V2CN (P4/mmm): solving for the biaxial strain in the (110) plane at a wanted density

Question: at what biaxial strain in the (110) plane does the density of V2CN (P4/mmm) reach 6.28 g/cm³, within 0.01 g/cm³? I answered this with GFN1-xTB calculations in tblite. Only -2.4, -1.6, -0.8 and 0 % can be run, and nothing in between.

The initial calculation at 0 % gives 6.24 g/cm³. The value so far is too low. Since stretching a crystal usually lowers its density, the next setting to try is −0.8 %, which gives 6.31 g/cm³. Between −0.8 % and 0 % there is no other available setting, and the target, 6.28 g/cm³, lies between their results without either one being within the tolerance. −0.8 % comes closest with 6.31 g/cm³. Interpolating linearly gives roughly −0.46 % for the target.